The aim is to find the shear strain between [001] and [100] that brings the mean nearest-neighbour distance of TaNbSi4 (P2) to 2.5673 Å, within 0.0005 Å. This is done by a sequence of calculations with r2SCAN in VASP. The settings open to calculation are restricted to 0, +1.12, +2.25 and +3.38 %.

A first calculation is made at +3.38 %, giving 2.5596 Å. A value that is too low was obtained in the first run, which used the end point of the range of settings. The remaining settings all lie on one side of it, and +2.25 % is taken next. It gives 2.5633 Å. A straight line through the last two runs reaches the target at about +1.0 %. The nearest available setting is +1.12 %, which gives 2.5670 Å. This is within the tolerance, and the search ends.